Which biaxial strain in the (001) plane brings the volume per atom of TaAs (I4_1md) to 16.96 Å³, give or take 0.01 Å³? The calculations below, done with SevenNet-0+D3(BJ) in SevenNet 0.13.0, settle it. As for the grid, it covers -2.25, -1.5, -0.75 and 0 % and nothing in between, since no other settings could be run.

Starting at 0 %, the result is 17.05 Å³.

Given that stretching a crystal usually gives it more volume and that the result is too high, -1.5 % is next. That run returned 16.89 Å³.

From a linear estimate through the last two runs, the target should be near -0.84 %. The closest available setting, -0.75 %, gives 16.97 Å³.

With that, the target is met within tolerance and no further runs are needed.

For reference, this table lists every run from the steps above, in order.

```
strain (%)	volume per atom (Å³)
0	17.05
-1.5	16.89
-0.75	16.97
```